Target: a minimum optical phonon frequency of 377.2 cm⁻¹, within 8.0 cm⁻¹. Candidates: 13 crystals that contain nitrogen. Each is calculated with PBEsol in Quantum ESPRESSO, one at a time.

The mean atomic mass of each candidate is already known. It is listed below.

```
candidate  structure  mean atomic mass (u)
B6PN5             R3                 13.82
Mg3BN3        P4/mmm                 17.96
YScN2            R3m                 40.47
Zn2InPN4         I-4                 41.57
ZrVN2           R-3m                 42.55
WN          P6_3/mmc                 98.92
NaHfCuN2       P-4m2                 58.61
SiGeN2O         P2_1                 28.95
GaB2N3          Imm2                 22.23
Sr3SbN         Pm-3m                 79.73
HfTa3CN3       Pm-3m                 96.92
KYMgN2         P-4m2                 36.06
YScIn2N4        R-3m                 52.44
```

Earlier data on crystals that contain nitrogen show a trend. A higher mean atomic mass mostly comes with a lower minimum optical phonon frequency. A first calculation on NaHfCuN2 gives 74.8 cm⁻¹. The result falls short of the target. We move to Mg3BN3, with a lower mean atomic mass of 17.96 u, and get 144.8 cm⁻¹. The value is below the target, so we pick a lower mean atomic mass. B6PN5 has 13.82 u and gives 372.2 cm⁻¹. That is within the tolerance, so this crystal is the one sought. The search took three runs.